Crystals that contain tin: looking for a chosen minimum direct gap

Among 9 crystals that contain tin I want to find one with a minimum direct gap of 0.856 eV, within 0.050 eV. The minimum direct gap is computed with PBE+D3(BJ) in GPAW 26.7.0 for one candidate after another. Here is the formation energy of each candidate, as found in earlier calculations.

| candidate | formation energy (eV/atom) |
|---|---|
| Sn2SeS3 (Pmc2_1) | -0.5025 |
| SnS2 (I-42d) | -0.4368 |
| Hf2SnSe3S3 (Cm) | -1.1163 |
| GeSn2Se4S2 (Cm) | -0.3424 |
| HfSnSe4 (C2/m) | -0.7994 |
| SrCa2SnF8 (P4mm) | -3.3183 |
| MgSn2O3 (Cmc2_1) | -1.6469 |
| GeSn2Se6 (R-3) | -0.2963 |
| SnS2 (I4/m) | -0.4415 |

Within crystals that contain tin, earlier results point to a trend: the formation energy and the minimum direct gap mostly move in opposite directions. I choose the next candidate with this in mind.

Starting with SnS2 (I4/m), I get 0.202 eV. The result is too low. The next candidate should have a lower formation energy, so I take Hf2SnSe3S3, with -1.1163 eV/atom, and obtain 0.822 eV. That is within the tolerance, so this is the crystal I was looking for.